Target: an in-plane stress of -6.79 GPa for YB2 (P6/mmm), within 0.60 GPa. Setting: biaxial strain in the (10-10) plane. Method: PBEsol in GPAW 26.7.0. Calculations are available only at -1.5, -0.75, +0.75 and +1.5 %.

Run one uses +0.75 % and gives 3.14 GPa. The current result is too high. It is known that more stretching needs more tensile stress. The search therefore moves to -0.75 %, which gives -3.34 GPa. A linear estimate from the last two runs gives about -1.55 %. We run at -1.5 %, the closest setting, and obtain -6.87 GPa. This value is close enough to -6.79 GPa. The search is complete after three runs.

The following table gives every run in sequence.

| strain (%) | in-plane stress (GPa) |
|---|---|
| 0.75 | 3.14 |
| -0.75 | -3.34 |
| -1.5 | -6.87 |